Using VASP 6.6.1 with HSE06, we calculate the band gap of 10 crystals of space group P6_3/mmc one at a time until one comes within 0.1 eV of 3.9 eV. We used crystal structures relaxed earlier with PBEsol.

We already know the mean atomic mass of each candidate, collected in the table below.

| candidate | mean atomic mass (u) |
|---|---|
| Na2Pt | 80 |
| NaAuS | 84 |
| NaS | 28 |
| CsLuS2 | 93 |
| BaAgP | 92 |
| KLiSe2 | 51 |
| BaCuSb | 108 |
| NaNbO2 | 37 |
| InTe | 121 |
| NaO | 19 |

Earlier results for crystals of space group P6_3/mmc show that those with a higher mean atomic mass mostly have a smaller band gap, which helps guide the choice here. Our first calculation, for NaAuS, yields 0.0 eV. The last result is too low, which points to a crystal with a lower mean atomic mass. For NaO, with 19 u, we get 3.9 eV. That settles it: this is the crystal the search set out to find.